# On the biaxial strain in the (110) plane required for a chosen volume per atom in MgZnGa4O8 (F-43m)

At which biaxial strain in the (110) plane does the volume per atom of MgZnGa4O8 (F-43m) reach 10.672 Å³, within 0.030 Å³? Calculations with PBE in VASP are used to find out. Calculations are available only at -2.4, -1.2, 0, +1.2 and +2.4 %.

The first run, at +2.4 %, gives 11.160 Å³.

The current result is too high, and stretching a crystal usually gives it more volume. This points to 0 % as the next setting. The run there gives 10.814 Å³.

By a linear estimate from the two most recent runs, the target lies at about -1.0 %. At -1.2 %, the nearest available setting, the result is 10.652 Å³.

With the target at 10.672 Å³, the result falls within the tolerance. The search therefore stops.

Below, the same runs appear in tabular form, earliest first.

| strain (%) | volume per atom (Å³) |
|---|---|
| 2.4 | 11.160 |
| 0 | 10.814 |
| -1.2 | 10.652 |